Problem: which of 12 crystals of space group R3m that contain nitrogen has an effective electron mass of 0.49 mₑ, within 0.01 mₑ? The effective electron mass is calculated with r2SCAN in the unnamed code, one candidate at a time.

The following table lists the minimum direct gap of each candidate, known from earlier calculations.

| candidate | minimum direct gap (eV) |
|---|---|
| Ga3In2N5 | 0.529 |
| Ge2SnN4 | 1.459 |
| YSc3AlN5 | 1.501 |
| Y2ScInN4 | 1.876 |
| YSc3GaN5 | 1.613 |
| YSc2Al2N5 | 1.698 |
| YSc2AlN4 | 1.750 |
| Sc3AlInN5 | 2.055 |
| AlGa4P4N | 0.602 |
| YSc3InN5 | 1.712 |
| Al2GaInBN5 | 1.474 |
| Al2GaB2N5 | 4.083 |

Within crystals of space group R3m that contain nitrogen, earlier results show that candidates with a larger minimum direct gap mostly have a larger effective electron mass. The next candidate is chosen accordingly.

The search begins with YSc2Al2N5, which gives 0.35 mₑ. Too low, so a larger minimum direct gap is chosen: Sc3AlInN5, at 2.055 eV. Result: 0.50 mₑ. The tolerance is met, and the search ends with this crystal.